## Search over biaxial strain in the (010) plane for a target in-plane stress of Si2GeSnO8 (Pm)

I wanted to find the biaxial strain in the (010) plane at which the in-plane stress of Si2GeSnO8 (Pm) reaches 4.050 GPa, within 0.800 GPa, using PBE calculations in VASP 6.6.1. The available settings are limited to -2, -1, +1 and +2 %, and I have no runs at any other value.

I started at +2 % and obtained 6.626 GPa. The last value was too high. Because more stretching needs more tensile stress, I chose +1 % for the next run, and it gave 3.557 GPa. The result lies within the tolerance of the target, so no further runs are needed. By interpolation between the runs, the value would equal 4.050 GPa at about +1.16 %.